## Searching crystals that contain scandium for a chosen effective electron mass

We have 11 crystals that contain scandium and want one with an effective electron mass of 0.229 mₑ, within 0.050 mₑ. The effective electron mass is calculated for one candidate at a time, with PBE using SIESTA 5.4.2. These calculations start from structures that had been relaxed with PBEsol, not with the method used for the values themselves.

We begin with what is already known. Earlier calculations provide the minimum direct gap for every candidate, and these values are collected here.

```
candidate,structure,minimum direct gap (eV)
Sc2O3,R-3c,4.29
YSc2GaN4,I-4m2,0.59
Sc2AlGaO6,R3,4.83
Sc4GaN5,C2/m,1.28
ScInSi2O7,C2,3.65
Sc3InN4,C2/m,1.44
YScInN3,P3m1,2.04
ScAl2GaN4,R-3m,2.22
YSc2AlN4,I-4m2,0.37
YSc2InN4,I-4m2,0.71
ScNb2InO8,P2,3.34
```

Earlier results for crystals that contain scandium show that those with a larger minimum direct gap mostly have a larger effective electron mass, and this guides the choice of candidates.

We begin with ScInSi2O7. Its effective electron mass comes out as 0.545 mₑ. This is too high, so a crystal with a smaller minimum direct gap comes next: ScAl2GaN4, with 2.22 eV. It gives 0.467 mₑ. This is above the target. A smaller minimum direct gap should help. Sc4GaN5 has a minimum direct gap of 1.28 eV, and its result is 0.296 mₑ. Joining the last two results with a straight line points to a minimum direct gap near 0.91 eV. The closest remaining candidate is YSc2InN4, at 0.71 eV, which yields 0.284 mₑ. Too high. YSc2GaN4, with a smaller minimum direct gap of 0.59 eV, comes next. It yields 0.258 mₑ. Since the result lies within the tolerance of the target, this is the crystal we were searching for.